## Among point defects in crystals that contain oxygen, a crystal with the wanted change in volume per atom

We want to find which of 14 point defects in crystals that contain oxygen has a change in volume per atom of 10.03 %, within 0.30 %. We calculate the change in volume per atom for one candidate at a time with PBE in VASP.

The table below lists the distance to the site's neighbours for each candidate, taken from earlier calculations.

| candidate | crystal structure | defect | mean distance to neighbours (Å) |
|---|---|---|---|
| Al2SiO5 | Pnma | Y-doped, cell of 32 atoms | 2.1960 |
| LaBi2BrO4 | P4/mmm | 12.5% Sn | 2.1642 |
| In2CO | R3m | P-doped, cell of 28 atoms | 2.5192 |
| Cd4SiSnO8 | F-43m | 12.5% In | 2.2635 |
| ZnAl2O4 | spinel | Sn-doped, cell of 28 atoms | 2.1743 |
| MgZn2CdO4 | Pm | 12.5% Cu | 2.0480 |
| ZrTiPb2O6 | P4mm | 8.33% P | 2.5940 |
| Mg2Zr3O8 | P6_3mc | Bi-doped, cell of 26 atoms | 2.2497 |
| SiGeN2O | P2_1 | In-doped, cell of 30 atoms | 2.0827 |
| Zn2CdO3 | P3m1 | Fe-doped, cell of 36 atoms | 1.9487 |
| TaNO | P2_1/c | P-doped, cell of 24 atoms | 2.4475 |
| SrCaCu2O4 | I4/mmm | 12.5% Au | 2.0521 |
| LiCuO | I4/mmm | Zn-doped, cell of 36 atoms | 2.3505 |
| Li2HfWO6 | R3 | Pb-doped, cell of 40 atoms | 2.3674 |

For point defects in crystals that contain oxygen, earlier results link a larger distance to the site's neighbours to a larger change in volume per atom in most cases, and this guides the choice.

The first candidate is MgZn2CdO4 with 12.5% Cu, and its change in volume per atom is −0.13 %. The value falls short of the target. We therefore try P-doped In2CO, which has a larger distance to the site's neighbours of 2.5192 Å, and obtain 2.99 %. Because the result is too low, we move to a larger distance to the site's neighbours and choose ZrTiPb2O6 with 8.33% P (2.5940 Å). Its result is 10.16 %. The search stops here, after three runs, because this crystal meets the target closely enough.